Which of the crystals of three elements has the wanted transverse speed of sound

The aim is to find, among 12 crystals of three elements, one with a transverse speed of sound of 3.4 km/s, within a tolerance of 0.1 km/s. The calculations use PET-OMat-S in UPET and are done one candidate at a time.

Each candidate's mean atomic mass is known in advance and appears in the table below.

```
candidate  structure  mean atomic mass (u)
ZnSnS2          R-3m                    62
Ti2TaW5       I4/mmm                   149
CoRuSi2       P4/mmm                    54
Ti4Ni7Ge6      Im-3m                    61
Zr5HfN8         R-3m                    53
InCuAu2       I4/mmm                   143
Zr5CrN6         Pmmm                    49
AlCuPt          P3m1                    95
FeCoB             Cm                    42
Pb3SeS2         P2/m                   127
TiPdTe4        P-3m1                   111
TaSi4C5         P3m1                    35
```

We rely on a trend seen in earlier results for crystals of three elements. Those with a higher mean atomic mass mostly have a lower transverse speed of sound. Starting with ZnSnS2, we obtain 1.8 km/s. Since the value falls short of the target, TaSi4C5 was taken next because of its lower mean atomic mass of 35 u. The result is 4.9 km/s. From a linear estimate based on the last two results, the target should lie at a mean atomic mass of roughly 48 u. We take Zr5CrN6, whose mean atomic mass of 49 u is nearest, and get 4.2 km/s. A linear estimate from the last two results points to a mean atomic mass of about 65 u. The closest candidate left is Ti4Ni7Ge6, at 61 u. It gives 2.8 km/s. A straight line through the last two results puts the target at a mean atomic mass of about 56 u. Of the remaining candidates, CoRuSi2 comes nearest (54 u), and it gives 3.5 km/s. That matches the target of 3.4 km/s, so this crystal is the one sought.